Calculations with PBEsol in Quantum ESPRESSO search 14 films that contain gallium for an ionisation energy of 4.957 eV, within 0.070 eV, one candidate at a time.

Earlier calculations supply the band gap for all candidates, and the table below lists them.

```
candidate	crystal structure	film	band gap (eV)
AlGa2As2P(100)	I-4m2	7.9 Å	1.000
GaIn2AsP2(11-20)	P3m1	4.1 Å	1.687
GaSb(10-10)	wurtzite	7.5 Å	0.480
Al3Ga2AsP4(010)	Cm	7.8 Å	1.169
AlGa2P3(11-20)	P3m1	5.8 Å	0.355
Ba3GaN3(0001)	P6_3/m	11.4 Å	0.627
Ga6As5P(010)	Cm	17.9 Å	0.797
Al2GaInO6(10-10)	P-3m1	5.5 Å	1.744
Li3Al2GaO6(100)	C2/m	8.7 Å	2.449
AlGa2As3(11-20)	–	8 Å, As at the surface	0.987
Cs2Ga2Br3Cl3(110)	Fmm2	11.3 Å	0.844
GaP(110)	zinc blende	7.7 Å	1.120
Ga2AsN(11-20)	P3m1	7.1 Å	0.605
Al3GaO6(11-20)	R-3	9.7 Å	3.136
```

The choice follows a trend from earlier results for films that contain gallium: those with a larger band gap mostly have a higher ionisation energy.

A calculation for Ba3GaN3(0001), the first candidate, yields 2.882 eV. The result falls short of the target. We turn to a crystal with a larger band gap, Li3Al2GaO6(100) with 2.449 eV, and obtain 5.085 eV. The value lies above the target, and Al2GaInO6(10-10), with a smaller band gap of 1.744 eV, comes next. The calculation yields 6.345 eV. The result for Al2GaInO6(10-10) runs against the rule of thumb and moves away from the target. Since the band gap is not the whole story, the search carries on. To bring the result down, the next candidate is Cs2Ga2Br3Cl3(110), whose band gap of 0.844 eV is smaller. It gives 5.525 eV. Since the value is too high, the search moves to Ga6As5P(010), whose band gap is smaller at 0.797 eV. Its result is 4.927 eV. This matches the target of 4.957 eV, and the search stops after five runs.